This section describes a search for the share of As replaced by P that brings the entropy at 298 K of AlAs (zinc blende) to 23.96 J/(K·mol of atoms), within 0.30 J/(K·mol of atoms). All runs use PET-OMAD-S in UPET 0.3.1. Runs can be carried out at 0, 25, 50, 75 and 100 % only.

Starting at 75 %, the value obtained is 23.22 J/(K·mol of atoms). As the value is too low and its dependence on the setting is not yet known, the next run is made at 100 %, with the result 21.50 J/(K·mol of atoms). The last step went in the wrong direction, so the next run is made on the other side, at 25 %. It gives 26.55 J/(K·mol of atoms). Since the results at 25 % and 75 % bracket the target, a run at the intermediate setting 50 % follows, yielding 24.94 J/(K·mol of atoms). The workflow reports no setting within the tolerance. The target of 23.96 J/(K·mol of atoms) falls between the results for the adjacent settings 50 % and 75 %. The smaller deviation occurs at 75 %, which gives 23.22 J/(K·mol of atoms), and a straight-line interpolation between the two results reaches the target at about 64 %.